# Effect of pressure on the volume per atom of HfSnS4 (Cmmm)

At which pressure does the volume per atom of HfSnS4 (Cmmm) reach 22.57 Å³, within 0.03 Å³? Calculations with PET-MAD-S 1.6 in UPET answer this. The data set covers 0, 0.5, 1 and 1.5 GPa and no other settings.

The search begins at 1.5 GPa, with a result of 22.36 Å³. The current value is too low. The next setting is 1 GPa, because pressure lowers the volume per atom. The result is 22.49 Å³. Drawing a straight line through the last two results puts the target near 0.69 GPa. The closest setting we can use is 0.5 GPa. The result is 22.62 Å³. The search ends without a match. The target, 22.57 Å³, falls between the results for 0.5 GPa and 1 GPa. These are neighbouring settings, but neither is close enough. 0.5 GPa comes closest, at 22.62 Å³. Linear interpolation puts the target near 0.69 GPa.